Sought: the share of Sn replaced by Si at which the density of YMn6Ge2Sn4 (P6/mmm) reaches 6.23 g/cm³, within 0.09 g/cm³. This is answered by calculations with PBE in VASP. Calculations are possible at 0, 25, 50, 75 and 100 % and at no other setting.

First, 75 % is tried, giving 6.75 g/cm³. Too high. Since one run does not show which way to go, 25 % is tried next and gives 7.63 g/cm³. The direction was wrong. A run on the other side, at 100 %, gives 6.27 g/cm³. This is close enough to the target. The search was completed in three runs.

The table below lists the runs described above, in the sequence in which they were performed.

```
share replaced (%)  density (g/cm³)
75                             6.75
25                             7.63
100                            6.27
```